To find which of 15 crystals that contain zinc reaches a band gap of 4.011 eV, to within 0.100 eV, the candidates go through PBEsol calculations in VASP 6.6.1 one at a time.

The mean atomic mass of every candidate is already known and listed below.

| candidate | mean atomic mass (u) |
|---|---|
| MgZnIn3Cd3 (P1) | 96 |
| SrZnSi2O6 (C2/c) | 31 |
| Zn4CuAs3 (P-6m2) | 69 |
| Zn2NCl (Pna2_1) | 45 |
| ZnCdS2O8 (Amm2) | 31 |
| Zn3Ag3Sn2 (Pm) | 95 |
| Zn3PbS4 (P3m1) | 66 |
| Zn4TeSeS2 (Pmm2) | 67 |
| MnZnNiRh (Pmmm) | 70 |
| Ca3Zn4P4 (Immm) | 46 |
| ZnAu (NiAs type) | 131 |
| Mg2Zn4Ga3InO12 (Pm) | 38 |
| Zn4Cd3O7 (Imm2) | 51 |
| ZnIn2S4 (P-42m) | 60 |
| Li2ZnSnS4 (I-42m) | 41 |

Earlier results for crystals that contain zinc show that those with a higher mean atomic mass mostly have a smaller band gap. This guides the choice of the next candidate.

The search starts with Zn2NCl, whose band gap turns out to be 2.081 eV. The result is too low. Aiming higher, we pick a candidate with a lower mean atomic mass, namely SrZnSi2O6 with 31 u, and obtain 4.042 eV. This is the crystal the search was looking for, found after two runs.